### Locating the biaxial strain in its plane at which MgPbO2 (single layer) attains a target film height

This study identifies, by calculation, the biaxial strain in its plane required for the film height of MgPbO2 (single layer) to equal 1.55 Å within 0.01 Å. All runs use PET-OMAD-S as implemented in UPET. The search is restricted to the discrete settings -3, -1.5, 0, +1.5 and +3 %.

A first run is performed at −1.5 % and gives 1.60 Å. The value is too high. Since one run alone does not show which way to proceed, a further run is made at 0 %, which yields 1.55 Å. Agreement with 1.55 Å is thus achieved within the tolerance, concluding the search after two runs.